**Search among crystals that contain niobium for a target maximum zone-centre phonon frequency without LO shift**

The aim was to find which of 13 crystals that contain niobium had a maximum zone-centre phonon frequency without LO shift of 614 cm⁻¹, within 30 cm⁻¹. The maximum zone-centre phonon frequency without LO shift was calculated with PBEsol in VASP for one candidate at a time. Previously calculated values of the mean nearest-neighbour distance for the candidates were as follows.

| candidate | mean nearest-neighbour distance (Å) |
|---|---|
| NbAg2Rh (P4/mmm) | 2.637 |
| Na3NbO8 (I-42m) | 1.755 |
| NbGaF8 (Cmmm) | 1.850 |
| MgNbPt2 (P4/mmm) | 2.775 |
| NbW (Fd-3m) | 2.774 |
| NbAs (NiAs type) | 2.629 |
| TiNbSi (P3m1) | 2.532 |
| CaLiNbSnO6 (F-43m) | 2.132 |
| TiNbCN (P4/mmm) | 2.163 |
| LuNbPb2O6 (Fm-3m) | 2.179 |
| ZrNb3Al2C2 (P3m1) | 2.357 |
| LuNbSi2O8 (I-4m2) | 1.714 |
| NbPd3 (I4/mmm) | 2.741 |

Earlier results for crystals that contain niobium showed that those with a larger mean nearest-neighbour distance mostly had a lower maximum zone-centre phonon frequency without LO shift, and this guided the choice of candidates.

1. For LuNbPb2O6, the first candidate, the calculated maximum zone-centre phonon frequency without LO shift was 843 cm⁻¹.
2. The value lay above the target, so the search moved to a larger mean nearest-neighbour distance. For TiNbSi, with 2.532 Å, the calculation gave 402 cm⁻¹.
3. A straight line through the last two results put the target at a mean nearest-neighbour distance of about 2.362 Å. Of the candidates left, ZrNb3Al2C2 came nearest, at 2.357 Å, and it gave 643 cm⁻¹.

This result identified the crystal that had been sought, after three runs.